The aim is to find the share of Zn replaced by Be at which the static permittivity of ZnSe (zinc blende) reaches 9.68 within 0.10. Each run uses PBEsol in the unnamed plane-wave code. Only the settings 25, 50, 75 and 100 % are available for calculation.

Run 1 is at 75 % and gives 8.47.

Too low a value results. A second run at 100 % is made to find the direction and gives 7.74.

The last two runs, joined by a straight line, point to about 34 %. The closest available setting, 25 %, gives 9.68.

The target is met within the tolerance. The search ends with this run.